Using VASP at the revTPSS level, we looked for a crystal among 12 crystals that contain chlorine whose band gap is 5.1 eV, within 0.2 eV, one calculation at a time. The crystal structures had been relaxed beforehand with PBE.

The mean atomic mass is already known for each candidate:

| candidate | structure | mean atomic mass (u) |
|---|---|---|
| BaHfNCl | R3m | 91.32 |
| RbLaCl4 | R-3m | 61.03 |
| BaHfCCl | R3m | 90.82 |
| KLaCl4 | R-3m | 53.30 |
| YClO | P4/nmm | 46.79 |
| SnPbCl4 | Pmn2_1 | 77.95 |
| NaBiCl2F2 | P4mm | 56.81 |
| BaHfGeCl | R3m | 105.98 |
| LaClO | P4/nmm | 63.45 |
| Cs2HgPdCl6 | I4/mmm | 78.55 |
| GeSnPb2Cl8 | Pm | 74.11 |
| CeClO | P4/nmm | 63.86 |

The choice is guided by earlier results for crystals that contain chlorine: in these, a higher mean atomic mass usually comes with a smaller band gap.

1. The first candidate is BaHfGeCl, with a band gap of 0.0 eV.
2. Below the target, hence a lower mean atomic mass: RbLaCl4, with 61.03 u, gives 4.4 eV.
3. From the last two runs, a linear estimate points to a mean atomic mass of about 53.88 u. KLaCl4, with 53.30 u, is closest among the rest and yields 4.4 eV.
4. That is too low, so next is a crystal with a lower mean atomic mass: YClO, at 46.79 u. It gives 5.2 eV.

That identifies the crystal sought, and no further candidates are needed.